The goal is the pressure that brings the band gap of Li4GeCO6 (C2) to 4.40 eV, within 0.01 eV. We calculate with PBEsol in the unnamed plane-wave code. The data set contains runs at 0, 4, 8, 12 and 16 GPa only.

At 0 GPa, the first calculation yields 4.21 eV. A value that is too low at the outermost setting leaves only one direction open. The search therefore tries 8 GPa next and obtains 4.31 eV. A straight line through the last two runs reaches the target at about 15.2 GPa. The nearest available setting is 16 GPa, which gives 4.39 eV. The result is close enough to the target, and no further run is needed.